The question is at which strain along [100] under uniaxial stress the mean nearest-neighbour distance of MgSiO3 (Cmcm) reaches 1.8390 Å, within 0.0006 Å. This can be answered with calculations using r2SCAN in VASP. Only the following settings can be run: -1.2, 0, +1.2 and +2.4 %.

The first run, at 0 %, gives 1.8432 Å. Here it helps to recall that stretching a crystal usually moves its atoms apart. The value is currently too high, so the next run uses -1.2 % and gives 1.8394 Å. That is within the tolerance, so -1.2 % is the answer, with a value of 1.8394 Å. The search took two runs.